Which of 11 crystals that contain beryllium has a Debye temperature of 266.6 K, within 10.0 K? We calculate the Debye temperature for one candidate at a time with PBEsol in Quantum ESPRESSO. From earlier calculations, the volume per atom of every candidate is already known:

\begin{tabular}{lrr}
\hline
candidate & structure & volume per atom (Å³) \\
\hline
ZnBeTe2 & P3m1 & 24.97 \\
BeH2 & P3\_121 & 7.29 \\
BeCu & CsCl type & 9.43 \\
MgBeCdS3 & P3m1 & 20.31 \\
Zn2BeSe2S & Imm2 & 19.37 \\
Zn3BeS4 & P3m1 & 17.94 \\
BeAu & CsCl type & 12.54 \\
Be2SeS & P-4m2 & 15.47 \\
LiBeSb & P4/nmm & 17.47 \\
Zn2BeS3 & P3m1 & 17.50 \\
Be2Ge & antifluorite & 12.61 \\
\hline
\end{tabular}

The choice follows a trend in earlier results for crystals that contain beryllium: where the volume per atom is larger, the Debye temperature is mostly lower.

The search begins with Be2Ge. Its Debye temperature comes out at 514.1 K. Too high, so we turn to Zn2BeSe2S, whose volume per atom of 19.37 Å³ is larger. It gives 342.7 K. We next calculate MgBeCdS3, whose volume per atom of 20.31 Å³ lies nearest to the estimate of about 22.37 Å³ from a straight line through the last two results. It gives 301.1 K. The result lies above the target. We move to a larger volume per atom and take ZnBeTe2 (24.97 Å³), which yields 265.4 K. The search therefore ends with this crystal as the one sought.